The question now is at which biaxial strain in the (10-10) plane the density of GeSn2Te2Se (P-3m1) reaches 6.22 g/cm³, to within 0.01 g/cm³. I answer it with PBE calculations in GPAW. My calculations are limited to the following settings: -1.5, -1, -0.5 and 0 %.

Starting at 0 %, I find 6.14 g/cm³. The current result is too low. I use the fact that stretching a crystal usually lowers its density, so −0.5 % is the natural next step. It gives 6.18 g/cm³. A linear estimate based on the last two runs points to about −1.00 %. At −1 %, the nearest available setting, the result is 6.22 g/cm³. This is close enough to the target of 6.22 g/cm³, and the search ends after three runs.